Which of 10 crystals of space group P6_3/mmc has a density of 6.9 g/cm³, to within 0.2 g/cm³? The density is calculated with SevenNet-l3i5+D3(BJ) in SevenNet, one candidate at a time. The known mean atomic masses of the candidates are these.

```
candidate  mean atomic mass (u)
NaLiCO3                    15.0
AlCuO2                     30.6
AlAgO2                     41.7
Rb3Mo2Cl9                  54.8
GaCuO2                     41.3
Rb3Cr2Cl9                  48.5
WSe2                      113.9
MoSe2                      84.6
Rb3W2Cl9                   67.4
Na2CO3                     17.7
```

Among crystals of space group P6_3/mmc, a higher mean atomic mass has mostly gone with a higher density in earlier results, and this guides which candidate to try.

For the first candidate, Rb3Cr2Cl9, we obtain a density of 3.0 g/cm³. Since the value is too low, we choose WSe2, with a higher mean atomic mass of 113.9 u, and obtain 9.5 g/cm³. A linear estimate from the last two results points to a mean atomic mass of roughly 87.7 u. Among those not yet tried, MoSe2 lies nearest with 84.6 u, and we obtain 7.0 g/cm³. This crystal is therefore the one we wanted, found after three runs.